I want to find which of the 10 crystals that contain gallium reaches a band gap of 3.36 eV, within 0.10 eV. To answer this I calculate one candidate at a time with PBEsol in Quantum ESPRESSO 7.5. The mean atomic mass of each candidate is known in advance, as listed here.

| candidate | structure | mean atomic mass (u) |
|---|---|---|
| AlGaIn2Se6 | P-6m2 | 80 |
| ScAl2GaO6 | Pm | 26 |
| MgGaAu2 | P6_3/mmc | 122 |
| Al3Ga3As4P2 | P3m1 | 54 |
| Ga2B2Sb3P | R3m | 70 |
| Sr2TaGaO6 | P4/mcc | 52 |
| Ga2SbAs | P3m1 | 84 |
| Ga4As3N | P-43m | 65 |
| GaAlAs2 | Pmc2_1 | 62 |
| GaIn4BN6 | Cm | 52 |

Earlier results for crystals that contain gallium show that those with a higher mean atomic mass mostly have a smaller band gap. This relation guides the choice among the candidates. The first candidate is GaAlAs2, with a band gap of 0.98 eV. Below the target, so next comes ScAl2GaO6, whose mean atomic mass is lower at 26 u. It gives 3.43 eV. This crystal meets the criterion, so I stopped after two runs.